Screening crystals that contain germanium for a wanted volume per atom

Out of 11 crystals that contain germanium, which one has a volume per atom of 32.6 Å³, to within 1.0 Å³? I calculated the candidates one by one with r2SCAN in GPAW. The table below lists the mean atomic mass of each candidate, which is known in advance.

```
candidate                 mean atomic mass (u)
AlCo4Si3Ge4 (I-42m)                         53
Si2Ge11Sn3 (Pm)                             76
GeTe (P6_3/mmc)                            100
Cs4GePb3Br12 (Im-3m)                       109
CoGe (CsCl type)                            66
MgGeN2 (R3m)                                31
KGeI3 (cubic perovskite)                    98
ZrTaSiGe (Pmmm)                             93
Cd2GeSnAsP3 (P1)                            73
Ni4SiGe3 (Pm)                               60
ZrTi2TaSi4Ge4 (C222)                        64
```

In crystals that contain germanium, the mean atomic mass and volume per atom have tended to move together in earlier results: a higher mean atomic mass mostly means a larger volume per atom. That guides the search. For the first calculation I took Ni4SiGe3. The result is 13.0 Å³. That falls short, so the next candidate is GeTe, with a higher mean atomic mass of 100 u. Its result is 33.2 Å³. So this is the one, and the search ends after two runs.